The aim is to find the biaxial strain in the (100) plane at which HfWO5 (Pm) has a band gap of 0.7 eV, to within 0.1 eV. Each trial setting is calculated with PBEsol using VASP 6.6.1. Runs are available at -3, -1.5, 0 and +3 % and at no other settings.

A first calculation at 0 % returns 0.3 eV. This is too low. With a single run we cannot tell which direction to move, so a second run is made at −1.5 %. It gives 0.7 eV. The result is close enough to the target of 0.7 eV, and no further runs are needed.